At which thickness of a film with (11-20) faces does the surface energy of GeTe (R3m) come to 0.21 J/m², within 0.01 J/m²? Calculations with PET-MAD-S 1.6, run in UPET 0.3.1, are used to find out. Results can only be obtained for 4.2, 8.4, 12.7 and 16.9 Å.

A first run at 12.7 Å yields 0.31 J/m². The result exceeds the target, and a second point is needed to see which way to go. At 8.4 Å the value is 0.27 J/m². The last step went the right way but not far enough, so the next run is at 4.2 Å. It gives 0.21 J/m². This meets the target within the tolerance, so the search is complete after three runs.